# Screening crystals that contain lithium by band gap: a guide for beginners

Suppose we need a crystal with a band gap of 2.461 eV, within 0.100 eV, and we have 13 crystals that contain lithium to choose from. The band gap is calculated with PBEsol in VASP 6.6.1, one candidate at a time.

The mean nearest-neighbour distance of each candidate is already known from earlier calculations, and the table below lists it.

```
candidate           mean nearest-neighbour distance (Å)
LiGeBS4 (I-4)                                      2.04
NaLiHgTe2 (P-4m2)                                  2.90
LiRuN (P6_3mc)                                     2.06
Li2PtH4 (I4/mmm)                                   1.80
NaLi2Pb (Heusler)                                  3.01
LiMgIn2 (F-43m)                                    3.05
LiNbS2 (P-6m2)                                     2.46
LiH2N (Fddd)                                       1.29
KLiNb2O6 (C2)                                      2.02
Li2MoO4 (spinel)                                   1.88
Li4ZrTi3 (I4mm)                                    2.82
Ba2LiScO4 (P4/mmm)                                 2.12
Li2Cd2SbN (R3m)                                    2.35
```

To choose among the candidates, we rely on earlier results for crystals that contain lithium. In those, a larger mean nearest-neighbour distance has mostly been accompanied by a smaller band gap. To get started, we calculate Ba2LiScO4 and obtain 1.796 eV. That falls short of the target, so we move to a smaller mean nearest-neighbour distance and calculate Li2MoO4 (1.88 Å). The result is 3.936 eV. Estimate by straight line: mean nearest-neighbour distance ≈ 2.05 Å. Next LiGeBS4 (2.04 Å): 2.530 eV. Since this result falls within the tolerance, we have found the crystal that matches 2.461 eV, after three runs.